We look for a crystal with a band gap of 3.31 eV, allowing 0.10 eV. There are 14 candidates, all crystals of space group R3m. The calculations use r2SCAN+D4 in VASP 6.6.1, one candidate at a time. The geometries used here were relaxed with another method, PBEsol.

The mean atomic mass of each candidate is already known:

```
candidate  mean atomic mass (u)
NaSbSeO                   59.93
Al2SbP                    51.67
Ag3Au3Sb2                144.75
Cd4HgSe5                 104.51
Al4AsP3                   34.47
Zn5SeS4                   53.41
AlB4N5                    14.03
NaBiSeS                   85.75
Mg3Al2O6                  20.26
MgZnTe2                   86.22
CuSbSeO                   70.07
Ga2AsN                    57.09
AlGa4Sb5                  91.47
KLaBrN                    67.98
```

Among crystals of space group R3m, earlier results link mean atomic mass and band gap. A higher mean atomic mass mostly means a smaller band gap. We pick candidates on that basis. CuSbSeO is calculated first. Its band gap is 0.46 eV. The result is below the target. We pick a crystal with a lower mean atomic mass. This is AlB4N5, at 14.03 u. It gives 3.28 eV. So this is the crystal we wanted. It meets 3.31 eV.